The task is to find, among 13 crystals that contain zinc, one with a formation energy of −0.39 eV/atom, give or take 0.07 eV/atom. Each candidate is calculated in turn with PBE in VASP 6.6.1. The following table shows the mean nearest-neighbour distance of each candidate. These values come from earlier calculations.

| candidate | mean nearest-neighbour distance (Å) |
|---|---|
| MgZn3Te4 (P3m1) | 2.694 |
| ZnCd3HgTe5 (R3m) | 2.811 |
| Zn2Be2SeS3 (P3m1) | 2.208 |
| Mg2ZnCu3 (R-3m) | 2.644 |
| Zn3Cd3Se2S4 (P3m1) | 2.454 |
| ZnAlTlO4 (R3m) | 1.980 |
| Zn5Te2Se2S (Cm) | 2.475 |
| ZnSnSe2 (I4/mcm) | 2.913 |
| MgZn4Cd3Se8 (P3m1) | 2.530 |
| ZnPb2Te2S (P3m1) | 2.800 |
| Mg14ZnGa (Amm2) | 3.052 |
| ZnGeO2 (P3m1) | 1.998 |
| MgZnO2 (P3m1) | 1.996 |

Earlier results for crystals that contain zinc show a pattern. Those with a larger mean nearest-neighbour distance mostly have a higher formation energy. That helps steer the search.

The first candidate is Mg14ZnGa. Its formation energy comes out at −0.02 eV/atom.

That is too high, so the next candidate should have a smaller mean nearest-neighbour distance. The choice is ZnCd3HgTe5, whose mean nearest-neighbour distance is 2.811 Å. It gives −0.39 eV/atom.

The result falls within the tolerance. This is the crystal the search set out to find.